### How to screen crystals of three elements for a target volume per atom

In this example, the question is which of 11 crystals of three elements has a volume per atom of 12.5 Å³, within 0.6 Å³. We calculate the volume per atom for one candidate at a time, using CHGNet 0.3.0+D3(BJ) in the chgnet package. The following table shows the mean atomic mass of each candidate, known in advance.

```
candidate        mean atomic mass (u)
Mo2TeS3 (Cm)                     69.3
Ga3AsP2 (P3m1)                   57.7
Ga4AsP3 (Amm2)                   55.8
GaInS2 (P-3m1)                   62.2
TiGe3O8 (P2/m)                   32.8
Mg2CdN2 (P-3m1)                  37.8
WMo3S8 (Pmm2)                    60.7
Hf3SnO8 (P3m1)                   65.2
LiAlO2 (R-3m)                    16.5
ZnH6C2 (P2_1/c)                  10.6
Zn5CdO6 (Cm)                     44.6
```

Among crystals of three elements, those with a higher mean atomic mass have mostly shown a larger volume per atom in earlier results. That rule guides the choice here.

The first candidate is Mo2TeS3, and its volume per atom comes out as 18.5 Å³. That is too high, so next is a crystal with a lower mean atomic mass: Ga4AsP3, at 55.8 u. It gives 20.7 Å³. This time the rule of thumb did not hold: Ga4AsP3 took us further from the target. Clearly the mean atomic mass is not the only factor, so we go on. Because the result is too high, we choose Mg2CdN2, whose mean atomic mass of 37.8 u is lower. Its result is 12.5 Å³. Here we have found the crystal we wanted, after three runs.